### Search among crystals with the zinc-blende structure for a target minimum direct gap

To find which of 10 crystals with the zinc-blende structure reaches a minimum direct gap of 2.244 eV within 0.200 eV, the minimum direct gap is calculated for one candidate after another with RPBE in GPAW 26.7.0. Geometries were taken from a prior relaxation with PBE. Known values of mean atomic mass for the candidates:

```
candidate  mean atomic mass (u)
BN                        12.41
BeS                       20.54
AlP                       28.98
SiGe                      50.36
SiC                       20.05
AlN                       20.49
BeTe                      68.31
AlAs                      50.95
AlSb                      74.37
ZnS                       48.72
```

For crystals with the zinc-blende structure, previous results link a higher mean atomic mass to a smaller minimum direct gap in most cases, which informs the next choice. The first candidate is BeS, with a calculated minimum direct gap of 5.816 eV. To bring the value down, AlAs is taken next, with a higher mean atomic mass of 50.95 u. It gives 1.893 eV. From the last two points, a linear estimate points to a mean atomic mass of roughly 48.23 u. ZnS, with 48.72 u, is the nearest candidate left. Its result is 2.169 eV. This crystal meets the criterion, so no further candidates are checked.